# Setting the thickness of a film with (11-20) faces to reach a chosen mean nearest-neighbour distance in VSiC2 (R3m)

For VSiC2 (R3m), we search for the thickness of a film with (11-20) faces that brings the mean nearest-neighbour distance to 1.834 Å. A result within 0.001 Å counts as a match. The method is PET-OMAD-S, and the program is UPET 0.3.1. The runs are limited to 4.6, 6.2, 7.7 and 9.3 Å.

We start at 9.3 Å. The result is 1.862 Å.

The search started at one end of the range, and the result was too high. That leaves only the settings on one side. I chose 7.7 Å for the next run. The result was 1.857 Å.

The result moved toward the target but fell short. We take a further step, to 6.2 Å, and get 1.843 Å.

The direction was right, but the step was too small. A run at 4.6 Å, further along, gives 1.834 Å.

That is close enough to the target of 1.834 Å. The search stops here.